### Working out the biaxial strain in the (0001) plane needed for a given elastic constant C12 in AlN (wurtzite)

The question was at which biaxial strain in the (0001) plane the elastic constant C12 of AlN (wurtzite) would reach 116.93 GPa, within 3.00 GPa, and we answered it with PBEsol calculations in Quantum ESPRESSO 7.5. Only the settings 0, +1.5, +3 and +4.5 % are admissible for the calculations.

To begin with we ran at 0 %, and the result was 137.21 GPa. That first run, at the outermost setting, gave a value that was too high. Nothing lay past it, so we went the other way to +3 %, and the result was 96.79 GPa. A straight line through the last two runs reached the target at about +1.5 %. The nearest setting available was +1.5 %, and it gave 116.30 GPa. That was within the tolerance, so we stopped there.